The question for SiGe (P3m1) is at which strain along [0001] under uniaxial stress its mean nearest-neighbour distance reaches 2.399 Å, within 0.002 Å. We answer it with PBEsol calculations in GPAW 26.7.0. The choice is restricted to the settings we can actually run, which are -2, -1, 0, +1 and +2 %.

We start at 0 % and get 2.390 Å. So far the result is too low. We know that stretching a crystal usually moves its atoms apart, so that points to +1 % as the next setting. It gives 2.398 Å. That result is within the tolerance, which wraps up the search after two runs.